This section searches for the biaxial strain in its plane at which Ga2TeSe (single layer) has a mean nearest-neighbour distance of 2.5101 Å, within 0.0010 Å. The runs use PBEsol in GPAW 26.7.0. Results are available for 0, +1, +2 and +3 %, and nowhere in between.

The first run, at 0 %, gives 2.5043 Å. The value so far is too low. Since stretching a crystal usually moves its atoms apart, the next run uses +1 %, which gives 2.5105 Å. This is within the tolerance, so the search ends here. Between the runs, an interpolation places exactly 2.5101 Å at about +0.94 %.